## The pressure that gives BiClO (P4/nmm) a chosen lattice parameter c

This entry records a search for the pressure at which BiClO (P4/nmm) attains a lattice parameter c of 6.945 Å to within 0.020 Å, using PBE+D3(BJ) in SIESTA. Calculations for this entry are available only at 0, 2, 4, 6 and 8 GPa.

The first run, at 0 GPa, gives 7.211 Å. Given that pressure usually shortens the lattice parameters, a result that is too high calls for a move toward 2 GPa. The run there gives 7.094 Å. By a linear estimate from the last two runs, the target should lie near 4.5 GPa. Using the closest available setting, 4 GPa, gives 7.012 Å. A linear estimate from the last two results puts the target near 5.6 GPa, so the next run is at 6 GPa, the closest setting available, and gives 6.946 Å. The value is close enough to the target of 6.945 Å, which ends the search after four runs.

For reference, every run mentioned so far appears below, in the sequence in which it was performed.

<table>
<tr><th>pressure (GPa)</th><th>c (Å)</th></tr>
<tr><td>0</td><td>7.211</td></tr>
<tr><td>2</td><td>7.094</td></tr>
<tr><td>4</td><td>7.012</td></tr>
<tr><td>6</td><td>6.946</td></tr>
</table>